## What share of Ca replaced by La brings the entropy at 298 K of Ca (fcc) to a target value

Using PBEsol in Quantum ESPRESSO 7.5, I searched for the share of Ca replaced by La at which Ca (fcc) has an entropy at 298 K of 56.19 J/(K·mol of atoms), within 1.00 J/(K·mol of atoms). The available runs are at 0, 50, 75 and 100 %, and computing at any other setting was not possible.

I began at 50 % and got 51.37 J/(K·mol of atoms). Since the value is too low and a single point gives no direction, I tried 100 % next, which gives 58.96 J/(K·mol of atoms). Linearly, the last two runs point to about 82 %. I used 75 %, the nearest setting, and got 52.74 J/(K·mol of atoms). The search ends without a match. Results for 75 % and 100 % bracket 56.19 J/(K·mol of atoms), yet both miss the tolerance. Of the two, 100 % is closer (58.96 J/(K·mol of atoms)). A linear estimate puts the target at about 89 %.